Let's find the biaxial strain in the (001) plane at which the density of TaWC2 (P4/mmm) hits 15.408 g/cm³, within 0.040 g/cm³. We use CP2K 2026.2 with PBE for each run. The settings we can run are -1.2, 0, +1.2 and +2.4 %, and those are the only ones available to us.

The first run is at 0 %, and it gives 15.102 g/cm³. The value so far is too low. We know that stretching a crystal usually lowers its density, so the next setting should be on the side this points to. That is −1.2 %, and it gives 15.397 g/cm³. Close enough, so no further runs are needed.